Finding the pressure at which CdSnO2 (P4/nmm) reaches a set density

Problem: at which pressure does the density of CdSnO2 (P4/nmm) reach 6.90 g/cm³, within 0.01 g/cm³? Calculations with PBE+D3(BJ) in VASP 6.6.1 answer this. Only the following settings are available: 0, 0.5, 1 and 1.5 GPa.

The first run, at 0 GPa, gives 6.73 g/cm³. Known from physics: pressure raises the density. With the current value too low, the search moves to 1 GPa and obtains 6.90 g/cm³. This is within the tolerance, so the search ends here.